Here's the question. At what strain along [110] under uniaxial stress does the volume per atom of TiTaPb2O6 (P4/mmm) reach 13.19 Å³, within 0.01 Å³? We answer it with PBE calculations in GPAW. We can't pick any setting we like. We can run at -0.8, 0, +0.8 and +1.6 %, and only there.

Start with 0 %. It comes out at 13.16 Å³.

The last value was too low. We know stretching a crystal usually gives it more volume. That tells us the side to search. +0.8 % is next, and it gives 13.19 Å³. This one is within the tolerance. So we are finished. It took two runs.